# The strain along [0001] under uniaxial stress at which LuYO3 (P3m1) attains a given volume per atom

At what strain along [0001] under uniaxial stress does the volume per atom of LuYO3 (P3m1) come to 12.859 Å³, within 0.008 Å³? This is settled by calculations with AM05 in Quantum ESPRESSO. Calculations are available only at 0, +0.8, +1.6 and +2.4 %.

The initial run at 0 % yields 12.702 Å³. It is known that stretching a crystal usually gives it more volume. As the current value is too low, the next run uses +1.6 % and gives 12.809 Å³.

A linear estimate from the last two runs puts the target near +2.35 %. The closest setting available is +2.4 %, which gives 12.863 Å³. The result meets the target of 12.859 Å³ within the tolerance, so the search stops here.